Using LAK in VASP, we calculate the band gap of 11 crystals that contain lutetium one at a time until one reaches 3.5 eV, within 0.2 eV. Before these calculations, the crystal structures had been relaxed with PBE.

Each candidate's mean atomic mass, known beforehand, appears in the table below.

| candidate | mean atomic mass (u) |
|---|---|
| LaLuAl2O6 (R3) | 46.38 |
| LuGaO3 (I4/mcm) | 58.54 |
| LuAlBi2O6 (P4/mmm) | 71.59 |
| LuAlO3 (R3c) | 49.99 |
| LuTaO4 (P2/c) | 69.99 |
| LuScO3 (C2/m) | 53.58 |
| Lu4Sb2O (I4/mmm) | 137.06 |
| SrLu2SnO6 (R32) | 65.23 |
| LuNbO4 (Cmmm) | 55.31 |
| La3LuO6 (Cm) | 68.77 |
| Lu2Ga3In3 (Pmm2) | 112.95 |

Within crystals that contain lutetium, earlier results link a higher mean atomic mass to a smaller band gap in most cases, which offers a guide for the search. The search starts with LuNbO4, whose band gap is found to be 2.8 eV. Since the value is too low, we move to a crystal with a lower mean atomic mass, namely LaLuAl2O6 at 46.38 u. Its result is 5.9 eV. Drawing a straight line through the two most recent results, the target corresponds to a mean atomic mass of roughly 53.29 u. Of the candidates left, LuScO3 (53.58 u) is nearest, and its result is 4.5 eV. The search can be summarised briefly. Its guiding rule and the values found so far indicate a mean atomic mass between 53.58 u and 55.31 u for the wanted crystal. No candidate left to try has a value in that window, and so the search concludes without a result. Across the three runs, the value nearest the mark was 2.8 eV, obtained for LuNbO4.